Finding a crystal with a chosen electron affinity among films that contain aluminium

Which of these 9 films that contain aluminium has an electron affinity of 2.3 eV, to within 0.1 eV? To find out, we calculate the electron affinity for one candidate at a time, using HSE06@PBE in GPAW. Before these calculations, the crystal structures had been relaxed with PBEsol.

Earlier calculations give us the band gap of every candidate. These values are collected in the following table.

| candidate | crystal structure | film | band gap (eV) |
|---|---|---|---|
| GaAlN2(110) | P4/mmm | 12.4 Å | 2.042 |
| Al6SbAs3P2(10-10) | P31m | 18.1 Å | 2.101 |
| AlGaInAs3(100) | Imm2 | 4.1 Å | 2.138 |
| InAlN2(11-20) | R3m | 5.0 Å | 1.575 |
| AlP(110) | zinc blende | 5.8 Å | 1.068 |
| Al2CS(11-20) | P3m1 | 3.4 Å | 2.732 |
| AlHO2(001) | Pa-3 | 11.9 Å | 6.026 |
| Al2GaN3(010) | Imm2 | 9.4 Å | 3.531 |
| Y2Al3Ga5N10(110) | – | 10 Å, Y at the surface | 1.653 |

Earlier results for films that contain aluminium show that those with a larger band gap mostly have a smaller electron affinity. We can use this to guide our choice among the candidates.

Our first choice is AlGaInAs3(100), and the calculation gives 3.4 eV. Since the value exceeds the target, the next candidate should have a larger band gap. The calculation for Al2GaN3(010), whose band gap is 3.531 eV, gives 3.1 eV. The result is above the target. Moving to a larger band gap leads to AlHO2(001), whose band gap is 6.026 eV. The calculation gives 2.3 eV. This lies close enough to 2.3 eV, so the search ends with this crystal after three runs.